## Screening of crystals of two elements for a chosen minimum direct gap

Using the unnamed code with HSE06, the minimum direct gap was computed candidate by candidate to find which of 12 crystals of two elements comes to 4.1 eV within 0.1 eV. From earlier calculations, the volume per atom is already known for every candidate. These values are collected below.

| candidate | structure | volume per atom (Å³) |
|---|---|---|
| Ga2Te5 | I4/m | 32.612 |
| ZnO2 | Pa-3 | 9.716 |
| SrO2 | Cmcm | 17.359 |
| BaSi2 | Pnma | 29.151 |
| ZnS | R3m | 19.973 |
| TiO2 | I4_1/amd | 11.296 |
| MgC2 | C2/m | 12.097 |
| CdSe | R3m | 28.999 |
| ZnS | P3m1 | 19.964 |
| SiO2 | C222_1 | 15.491 |
| Ga4C3 | R-3m | 12.326 |
| SnO2 | I-42d | 23.305 |

For crystals of two elements, earlier results indicate that the minimum direct gap is mostly smaller where the volume per atom is larger. This relation was used to choose candidates.

To begin, SiO2 is taken, giving a minimum direct gap of 7.4 eV.

Too high. A crystal with a larger volume per atom is chosen, BaSi2 (29.151 Å³), and gives 1.4 eV.

The linear estimate based on the last two results is a volume per atom of about 23.004 Å³. Of the candidates not yet calculated, SnO2 (23.305 Å³) lies nearest and yields 4.1 eV.

Because this result lies within the tolerance, this crystal is the one sought, identified after three runs.